**Selection of crystals of space group C2 by formation energy**

Among 9 crystals of space group C2, one with a formation energy of -0.44 eV/atom, within 0.10 eV/atom, was sought. Each candidate was calculated in turn with PBEsol in VASP.

For each candidate, the volume per atom from earlier calculations is given here.

| candidate | volume per atom (Å³) |
|---|---|
| Lu4SO5 | 14.983 |
| HfTi2O6 | 20.840 |
| HfSi3O8 | 17.954 |
| Mg2Cd2Te3Se | 31.997 |
| Ga2In3As5 | 25.882 |
| KAgSb2S4 | 25.978 |
| Al6SbAs2P3 | 22.573 |
| Zn2Al3InSe8 | 24.252 |
| Li2Ga2SeS3 | 20.477 |

For crystals of space group C2, earlier results indicated that the formation energy is mostly higher where the volume per atom is larger. This was used to pick candidates.

The first candidate was Ga2In3As5, with a formation energy of -0.24 eV/atom. The result was above the target, and the next candidate was chosen with a smaller volume per atom. This was Al6SbAs2P3 (22.573 Å³), which gave -0.42 eV/atom. This was the crystal that had been looked for, and the search ended after two runs.